The aim is to find the thickness of a film with (010) faces at which Ti3CoPd2Ge3 (Amm2) has a mean nearest-neighbour distance of 2.4950 Å, within 0.0010 Å. Method: PET-OMat-S in UPET 0.3.1. The search is limited to 5.7, 11.5, 17.2 and 22.9 Å, as runs at other settings are not possible.

A run at 5.7 Å yields 2.5276 Å. Starting at the extreme setting left a value that is too high. Every remaining setting lies on one side. The next run uses 11.5 Å and gives 2.5025 Å.

Right direction, too short a step. The next run goes on to 17.2 Å and gives 2.4975 Å. Still short of the target after a step in the right direction. At 22.9 Å the result is 2.4948 Å. This is within the tolerance of the target, so the search ends.